# Tuning the minimum optical phonon frequency of AlBSbP (P3m1) by varying the pressure

At which pressure does the minimum optical phonon frequency of AlBSbP (P3m1) come to 66.2 cm⁻¹, within 1.0 cm⁻¹? This is found out here by a series of calculations with PBEsol, carried out in VASP 6.6.1. Calculations can be run only at the following settings: 0, 3, 6, 9 and 12 GPa.

At 0 GPa, the first run gives 83.1 cm⁻¹. A value that is too high was found at the first setting, which lies at the edge of the available range. All remaining candidates are on one side of it. 6 GPa is therefore chosen, and the result is 72.4 cm⁻¹. A linear estimate from the last two runs puts the target at about 9.5 GPa. Since the nearest setting that can be used is 9 GPa, the next run is made there. It gives 66.1 cm⁻¹. This is within the tolerance, so the search is complete.